**A wanted mean nearest-neighbour distance for HfSn3Se6S2 (single layer): finding the right biaxial strain in its plane**

A value of the biaxial strain in its plane is looked for at which the mean nearest-neighbour distance of HfSn3Se6S2 (single layer) lies within 0.001 Å of 2.650 Å. The calculations are done in UPET 0.3.1 with PET-MAD-S 1.6+D3(BJ). The choice of settings is limited, since a run can be set up only at -1.5, -0.75, 0, +0.75 and +1.5 %.

At 0 %, the first run gives 2.643 Å. So far the result is too low. It is known that stretching a crystal usually moves its atoms apart. Accordingly, +1.5 % is tried next, and 2.657 Å is obtained. By a linear estimate through the last two points, about +0.75 % would be needed. The run is therefore made at +0.75 %, the nearest available setting, and gives 2.650 Å. The result is close enough to the target, 2.650 Å, and no further runs are needed. In total, three runs were made.

The runs are collected in the following table in the order in which they were carried out.

```
strain (%)  mean nearest-neighbour distance (Å)
0                                         2.643
1.5                                       2.657
0.75                                      2.650
```